We search 12 single layers that contain sulfur for one whose band gap equals 3.04 eV within 0.05 eV. Each candidate in turn gets a calculation with LAK in VASP. The following table collects the mean nearest-neighbour distance of the candidates, as earlier calculations give it.

| candidate | mean nearest-neighbour distance (Å) |
|---|---|
| ZrSeS | 2.63 |
| Sc2Ge2S5 | 2.63 |
| Bi2S3 | 2.81 |
| GaS | 2.36 |
| GeS2 | 2.25 |
| Bi2TeSeS | 2.94 |
| InS | 2.55 |
| BiSbTe2S | 2.98 |
| SrBiS2F | 2.58 |
| Hf2TiSe3S3 | 2.53 |
| InSbTe2S | 2.90 |
| HfS2 | 2.56 |

The choice follows a trend from earlier results for single layers that contain sulfur: those with a larger mean nearest-neighbour distance mostly have a smaller band gap.

1. A first calculation for Bi2S3 yields 1.67 eV.
2. This is too low, so the next candidate has a smaller mean nearest-neighbour distance: GaS, with 2.36 Å. It gives 3.01 eV.

This value meets the target of 3.04 eV, so the search has found its crystal.